Picking out one of the crystals of space group Imm2 that contain germanium by its volume per atom

Among 13 crystals of space group Imm2 that contain germanium, we look for one with a volume per atom of 24.773 Å³, within 0.700 Å³. We calculate candidates one by one with PET-OMat-S in UPET 0.3.1.

Our starting point is the mean atomic mass of each candidate, listed below.

```json
[
  {"candidate": "Si3Ge7", "mean atomic mass (u)": 59.27},
  {"candidate": "Si5Ge2C3", "mean atomic mass (u)": 32.17},
  {"candidate": "GeC3", "mean atomic mass (u)": 27.17},
  {"candidate": "Ti2SiGeO8", "mean atomic mass (u)": 27.04},
  {"candidate": "SiGeSn2", "mean atomic mass (u)": 84.53},
  {"candidate": "SiGeO4", "mean atomic mass (u)": 27.45},
  {"candidate": "Cu2GeTe3", "mean atomic mass (u)": 97.09},
  {"candidate": "GeSn5C4", "mean atomic mass (u)": 71.42},
  {"candidate": "Au2GeSe3", "mean atomic mass (u)": 117.25},
  {"candidate": "Cu2GeSe3", "mean atomic mass (u)": 72.77},
  {"candidate": "Ge3TeSeS", "mean atomic mass (u)": 76.09},
  {"candidate": "Cu2GeS3", "mean atomic mass (u)": 49.32},
  {"candidate": "La2AlInSiGe", "mean atomic mass (u)": 86.72}
]
```

For crystals of space group Imm2 that contain germanium, earlier results link a higher mean atomic mass to a larger volume per atom in most cases. We let this steer the search. Our first choice, Ti2SiGeO8, yields 9.791 Å³. Since the value lies below the target, we move to a higher mean atomic mass and take Cu2GeTe3, at 97.09 u. It yields 27.540 Å³. The last two results, on a straight line, place the target at a mean atomic mass near 86.17 u. La2AlInSiGe lies closest with 86.72 u and gives 24.718 Å³. With this crystal the search is complete after three runs, since it is the one we are looking for.